Finding a wanted minimum direct gap among crystals that contain nitrogen

Which of 16 crystals that contain nitrogen has a minimum direct gap of 5.011 eV, within 0.200 eV? You calculate the minimum direct gap for one candidate at a time with HSE03 in VASP. Before these calculations, another method, PBE, relaxed the structures.

For each candidate you already know the mean atomic mass, as listed here.

| candidate | mean atomic mass (u) |
|---|---|
| GaAlN2 (R-3m) | 31 |
| BN (zinc blende) | 12 |
| ScAlN2 (Pmmn) | 25 |
| Al2GaBN4 (Pm) | 24 |
| NaNO3 (R-3c) | 17 |
| La3Ge2N3O4 (Immm) | 56 |
| MgSnN2 (P3m1) | 43 |
| ScInN2 (P4/mmm) | 47 |
| ScAlN2 (P3m1) | 25 |
| InN (wurtzite) | 64 |
| B2PN (P-4m2) | 17 |
| La3Sn2N3O4 (Immm) | 63 |
| AlBN2 (R3m) | 16 |
| InP2N3 (Cm) | 36 |
| Sc2Al3GaN6 (C2/m) | 27 |
| La4S3N2 (Pnnm) | 76 |

We pick candidates with a simple rule that holds for crystals that contain nitrogen: a higher mean atomic mass usually comes with a smaller minimum direct gap.

The first candidate is MgSnN2, and its minimum direct gap comes out as 0.431 eV. The result lies below the target. You move to a lower mean atomic mass and pick BN (12 u), which yields 10.254 eV. Too high, so you choose InP2N3, whose mean atomic mass is higher at 36 u. The calculation gives 1.317 eV. To raise the value, you take AlBN2, with a lower mean atomic mass (16 u), and obtain 4.885 eV. That matches the target of 5.011 eV, and the search ends after four runs.